The pressure needed for a chosen change in volume per atom in ZrInCu2 (Heusler)

For ZrInCu2 (Heusler), which pressure brings the change in volume per atom to −3.8 %, within 0.2 %? We calculate it with LDA, using GPAW. The available runs are at 2, 4, 6 and 8 GPa only.

We start at 8 GPa and get −4.8 %.

The first run used a setting at the end of the range. Its result was too low. Only settings on one side remain. The next run uses 6 GPa. It gives −3.7 %.

This is close enough to −3.8 %, within the tolerance. The search ends after two runs.

Between the runs, a setting of about 6.18 GPa would hit −3.8 % exactly.